# Finding the pressure at which YAs (rock salt) reaches a target maximum zone-centre phonon frequency without LO shift

I looked for the pressure that brings the maximum zone-centre phonon frequency without LO shift of YAs (rock salt) to 197.74 cm⁻¹, within 1.00 cm⁻¹, using PBE in CP2K and trying one setting after another. Bear in mind that the calculations can be set up at 0, 1.5, 3 and 4.5 GPa and at no other settings.

My starting point was 0 GPa, and the result there was 177.90 cm⁻¹. Because the run at the end of the range already gave too low a value, the remaining candidates all lay on one side of it. Of those, 3 GPa was next, and it gave 191.98 cm⁻¹.

The last two runs, joined by a straight line, point to about 4.2 GPa. I ran the nearest setting available, 4.5 GPa, which came out at 198.36 cm⁻¹. Since this lies within the tolerance, the search was complete after three runs.

All of the runs described so far are listed below, from first to last.

```
pressure (GPa)	max. phonon at Γ, no LO shift (cm⁻¹)
0	177.90
3	191.98
4.5	198.36
```